This search looks through 14 films that contain thorium for a density of states near the Fermi level of 0.4 states/eV per atom, within 0.1 states/eV per atom. I ran PBEsol calculations in the unnamed code for one candidate after another. I start from the mean nearest-neighbour distance of the candidates, which earlier calculations have already determined. The values are listed below.

| candidate | crystal structure | film | mean nearest-neighbour distance (Å) |
|---|---|---|---|
| ThCo2As2(100) | – | 8 Å, Co at the surface | 2.411 |
| ThSbTe(100) | P4/nmm | 10.9 Å | 3.147 |
| Th3In4Hg2(11-20) | – | 7 Å, In at the surface | 3.016 |
| Th2Cu(101) | I4/mcm | 6.7 Å | 2.848 |
| Th3LaZn2(110) | Fmm2 | 7.3 Å | 2.966 |
| Th2CoN3(100) | Immm | 7.0 Å | 2.066 |
| ThSb(001) | rock salt | 18.9 Å | 3.105 |
| ThAg2SnP2O2(100) | – | 8 Å, Sn at the surface | 2.318 |
| ThFe2Si2(100) | I4/mmm | 8.0 Å | 2.376 |
| ThRu2B2(001) | Fddd | 7.5 Å | 2.170 |
| ThMn2Ge2(100) | I4/mmm | 4.0 Å | 2.495 |
| ThB6(311) | Pm-3m | 6.2 Å | 1.811 |
| ThRh2(10-10) | P6_3/mmc | 12.1 Å | 2.668 |
| Th5Ni4Pd6Si10(100) | – | 10 Å, Ni at the surface | 2.475 |

Among films that contain thorium, earlier results indicate that a larger mean nearest-neighbour distance usually comes with a higher density of states near the Fermi level. This tells me which candidate to try.

I began with ThFe2Si2(100), whose density of states near the Fermi level I calculated as 1.0 states/eV per atom. To bring the value down, I picked ThB6(311), with a smaller mean nearest-neighbour distance (1.811 Å), and got 0.3 states/eV per atom. This is the crystal the search was meant to find, and no further candidates need checking.